# Search for the pressure that gives CaO (rock salt) a target mean nearest-neighbour distance

At which pressure does CaO (rock salt) have a mean nearest-neighbour distance of 2.311 Å? A deviation of up to 0.003 Å is accepted. The search uses LDA calculations run in the unnamed plane-wave code. Runs are possible only at the following settings: 0, 4, 8 and 12 GPa.

The first setting is 12 GPa. It yields 2.293 Å.

The last result was too low. It follows from physics that pressure usually brings the atoms closer together. The search accordingly proceeds to 4 GPa. The run gives 2.331 Å.

By a straight line through the last two points, the target lies near 8.2 GPa. 8 GPa is the nearest setting available. It yields 2.311 Å.

This lies within the tolerance. The search ends after three runs.

The table that follows records each run of the procedure above in its order of execution.

| pressure (GPa) | mean nearest-neighbour distance (Å) |
|---|---|
| 12 | 2.293 |
| 4 | 2.331 |
| 8 | 2.311 |